The question is at which share of As replaced by P the volume per atom of Al5GaAs6 (C2/m) reaches 18.0 Å³, within 0.2 Å³. Calculations with PET-OMat-S in UPET 0.3.1 answer it. Runs are available only at 0, 16.7, 66.7, 83.3 and 100 %.

Run one is at 83.3 % and gives 16.9 Å³. This is too low. One run does not show which way to go, so a second run is made at 100 %. It gives 16.3 Å³.

The last two runs, joined by a straight line, point to about 53 %. The next run is at 66.7 %, the nearest setting. It gives 17.3 Å³. The value moved toward the target but fell short. So the next run goes further, to 16.7 %. It gives 18.5 Å³. No setting meets the target of 18.0 Å³. The two neighbouring settings 16.7 % and 66.7 % give results on either side of it. Both miss the tolerance. The best available setting is 16.7 %, which gives 18.5 Å³. Linear interpolation puts the target near 38 %.